Calculations with MACE-MPA-0 in MACE 0.3.16 serve to find the share of Ga replaced by Zn that brings the lattice parameter b of Ga4InAs4P (Cm) to 4.0791 Å, to within 0.0010 Å. Calculations are available only at 0, 8.33, 12.5 and 25 %, so the answer must be chosen from these settings.

At 8.33 %, the starting point, the result is 4.0747 Å. The value is below the target. As a single point gives no direction, the next run is at 12.5 %, which yields 4.0785 Å. This meets the target of 4.0791 Å within the tolerance, and no further runs are needed.